### Selecting from crystals of three elements by shear modulus

Which of 12 crystals of three elements has a shear modulus of 124 GPa, within 4 GPa? We calculate the shear modulus with PET-OMAD-S in UPET 0.3.1, one candidate at a time. The following table gives, for every candidate, the volume per atom known from earlier calculations.

```
candidate           volume per atom (Å³)
AlInP2 (R3m)                      22.824
Nb3V3As2 (R32)                    14.733
TiNbCu6 (Pmm2)                    12.694
ZnSiSb2 (P3m1)                    27.256
TiVSi4 (Amm2)                     13.335
TaNbAs2 (R-3m)                    17.814
Ca3TlCd2 (P-3m1)                  27.120
YRu2Ge2 (I4/mmm)                  17.282
TiAl3C3 (P6_3/mmc)                10.880
ZnGa2Te4 (I-4)                    29.530
Zr2Hf3N5 (C2/m)                   11.535
YSc3S4 (Pm-3m)                    17.982
```

The choice of the next candidate follows a trend seen in earlier results for crystals of three elements: a larger volume per atom mostly comes with a lower shear modulus. A first calculation, for Nb3V3As2, returns 85 GPa. Since the result falls short of the target, the next candidate has a smaller volume per atom. We take TiAl3C3 (10.880 Å³) and find 124 GPa. With this crystal the search reaches its goal. It takes two runs in all.